ScIn3O6 (R3): which share of In replaced by Al gives a density of 5.7 g/cm³, to within 0.1 g/cm³? Calculations with SevenNet-l3i5 in SevenNet 0.13.0 should answer this. We are restricted to 0, 33.3, 66.7 and 100 %. Any other setting cannot be run.

Began at 66.7 % and got 5.0 g/cm³.
That is below the target. With only one point the direction is unclear, so a second run at 0 %, giving 6.2 g/cm³.
The last two runs, joined by a straight line, meet the target at roughly 28 %. Using 33.3 %, the nearest available, gives 5.7 g/cm³.
That meets the target of 5.7 g/cm³ within tolerance. No further runs needed.